### Picking a candidate from crystals that contain oxygen by elastic constant C11

We are looking among 14 crystals that contain oxygen for one with an elastic constant C11 of 158 GPa, give or take 10 GPa. Candidates are calculated one by one with rVV10 in the unnamed plane-wave code.

The volume per atom for each candidate is already known from earlier calculations:

```
candidate  structure  volume per atom (Å³)
La2MnCdO6        R-3                13.349
MgSnO2          P4mm                18.109
NiO2          P6_3mc                10.038
NiIClO8           R3                14.191
ZnSnO2          P4mm                17.386
Pt4SeS3O4       P3m1                15.095
PtSO            P3m1                14.814
SnO           P4/nmm                18.714
SeCO             R3m                22.269
FeH2O2         P-3m1                 8.399
NiPtO4         P-3m1                11.096
Ba2TiRuO6     P4/mmm                13.165
PtSeO           P3m1                15.777
CSO              R3m                20.202
```

Earlier work on crystals that contain oxygen gives a useful rule of thumb: larger volume per atom, mostly lower elastic constant C11. That is what steers the next pick.

1. We start with CSO. Its elastic constant C11 is 13 GPa.
2. Below target, so on to PtSO, where the volume per atom is smaller (14.814 Å³). It gives 247 GPa.
3. From the last two runs, a linear estimate suggests a volume per atom near 16.863 Å³. ZnSnO2 is closest among the rest at 17.386 Å³, and it comes out at 92 GPa.
4. Linear estimate from the last two results: a volume per atom of about 16.291 Å³. Among the candidates left, PtSeO is closest (15.777 Å³) and gives 212 GPa.

Summary of where the search ended: after four runs, the results and the guiding rule point to a volume per atom between 15.777 Å³ and 17.386 Å³. None of the candidates we have not yet tried sits in that window. For reference, the nearest value we found was 212 GPa, for PtSeO.